### Looking among films with (11-20) faces for a given ionisation energy

Question: which of the 10 films with (11-20) faces has an ionisation energy of 6.125 eV, within 0.090 eV? I calculate the ionisation energy with r2SCAN in GPAW, one candidate at a time. Table of band gap for the candidates, taken from earlier calculations:

```
candidate	crystal structure	film	band gap (eV)
BaNa2S2(11-20)	P-3m1	13.6 Å	3.01
RbBrO3(11-20)	R3m	6.1 Å	4.96
SiGe(11-20)	wurtzite	9.8 Å, H-capped	1.59
GaInS3(11-20)	R3c	6.4 Å	1.59
SrGaSiH(11-20)	P3m1	8.3 Å	0.78
Mg3Se2S(11-20)	P3m1	6.2 Å	3.30
AlInO3(11-20)	R3c	7.7 Å	2.34
ZnBeCdSe3(11-20)	P3m1	5.9 Å	2.47
InBP2(11-20)	R3m	7.3 Å	0.79
Ga2SbAs(11-20)	P3m1	8.3 Å	1.35
```

Earlier results for films with (11-20) faces show that those with a larger band gap mostly have a higher ionisation energy. I use this to choose the next candidate.

The first crystal I calculate is BaNa2S2(11-20), with an ionisation energy of 4.544 eV. The result is too low. Next is RbBrO3(11-20), with a band gap of 4.96 eV, which is larger. It gives 6.883 eV. Too high, so next a crystal with a smaller band gap: Mg3Se2S(11-20), at 3.30 eV. It gives 6.144 eV. It matches 6.125 eV within the tolerance, so this is the crystal I wanted.